# Tuning the lattice parameter a of GaInN2 (P4/mmm) by pressure

We want to find the pressure at which the lattice parameter a of GaInN2 (P4/mmm) reaches 3.156 Å, within 0.005 Å. To answer this, we run calculations with SevenNet-l3i5 in SevenNet. We can only run the calculations at 0, 5, 10 and 20 GPa.

We start at 20 GPa and obtain 3.115 Å.

The current value is too low, and pressure usually shortens the lattice parameters. The next setting is therefore 5 GPa. It returns 3.184 Å.

A straight line through the last two runs reaches the target at about 11.1 GPa. The nearest available setting is 10 GPa, which gives 3.159 Å.

Since the value is within the tolerance, the search ends.